### The minimum direct gap of SiO2 (I-42d) and the biaxial strain in the (001) plane that delivers it

The question is simple: for which biaxial strain in the (001) plane does the minimum direct gap of SiO2 (I-42d) come to 7.540 eV, within a margin of 0.004 eV? Calculations with HSE06@PBE in GPAW supply the answer. The structures used here come from an earlier relaxation with PBE, a different method from the one used for the values. Any answer has to come from a short list, since runs are available at 0, +0.5, +1 and +1.5 % and nowhere in between.

At +0.5 %, the starting point, the result is 7.513 eV.

Too low, then. Since one result says nothing about the direction of change, a further run follows at +1.5 %, producing 7.454 eV.

The linear estimate from the two latest runs is about +0.04 %. Running at 0 %, the nearest possible setting, gives 7.540 eV.

That is within the tolerance, so the search stops here.